**Tuning the mean nearest-neighbour distance of Mg2ZnO3 (P-3m1) by biaxial strain in the (11-20) plane**

The question here is which biaxial strain in the (11-20) plane gives Mg2ZnO3 (P-3m1) a mean nearest-neighbour distance of 2.098 Å, within 0.001 Å. We calculate the mean nearest-neighbour distance with PET-MAD-S 1.6, using UPET 0.3.1. Our runs are limited to the settings -1, -0.5, 0, +0.5 and +1 %.

We begin with a run at 0 %, which gives 2.107 Å. The current value is too high, and stretching a crystal usually moves its atoms apart. The next setting is therefore -1 %. It returns 2.087 Å.

From a linear estimate based on the last two runs, we expect the target near -0.45 %. We run at -0.5 %, the closest available setting, and obtain 2.097 Å. This lies within the tolerance of the target, so the search ends after three runs.